The search asks which of 11 crystals of four elements has a shear modulus of 89 GPa, within 5 GPa. The shear modulus is calculated with PBE in VASP 6.6.1, one candidate at a time. Earlier calculations supply the volume per atom of the candidates, and the table below gathers these values.

| candidate | volume per atom (Å³) |
|---|---|
| K2Na2PBr (P4mm) | 31.68 |
| Mg2SiSnN4 (I-4) | 12.47 |
| CsRbSnCl6 (F-43m) | 32.96 |
| AlGa2In2P5 (R3m) | 23.02 |
| Al2In3BN6 (P31m) | 12.30 |
| LaYGa2O6 (P-3m1) | 13.59 |
| ZnCd3SeS3 (R3m) | 25.37 |
| HfWMo2N4 (P2/m) | 10.54 |
| Sc2AlGaN4 (Pm) | 12.77 |
| Sc2AlInN4 (Pmmm) | 11.22 |
| ZrFePdSi2 (I-4m2) | 14.85 |

Earlier results for crystals of four elements show that those with a larger volume per atom mostly have a lower shear modulus, and this guided the choice of candidates. The search starts with K2Na2PBr, whose shear modulus comes out at 7 GPa. Being below the target, this calls for a smaller volume per atom. The next candidate is therefore AlGa2In2P5, whose volume per atom of 23.02 Å³ leads to 40 GPa. To bring the value up, the search turns to ZrFePdSi2, which has a smaller volume per atom of 14.85 Å³. Its result is 89 GPa. This crystal is the one that was looked for, and the search stopped here.